Using LAK in VASP 6.6.1, we calculated the band gap for one candidate at a time in order to find which of 10 crystals of space group F-43m reaches 4.0 eV within 0.2 eV. The crystal structures used in these calculations had previously been relaxed with PBEsol. For each candidate the mean atomic mass is already available, and the values are listed below.

```
candidate   mean atomic mass (u)
BaSrZrRuO6                    51
LiLu4InS8                     77
InNiPd2                       97
CsRbW4O12                     64
ZnAl4CdO8                     30
BaSrTiSnO6                    49
BaSrHfSnO6                    62
Al2SbAs                       63
SiGeO4                        27
BaSrZrSnO6                    53
```

Among crystals of space group F-43m, earlier results show that a higher mean atomic mass generally goes with a smaller band gap. This trend guided the choice of candidates.

1. For the first candidate, BaSrTiSnO6, the calculation gave 3.7 eV.
2. The result lies below the target. The next candidate, ZnAl4CdO8, has a lower mean atomic mass (30 u) and gave 4.1 eV.

As the value lies within the tolerance, this is the crystal sought, found after two runs.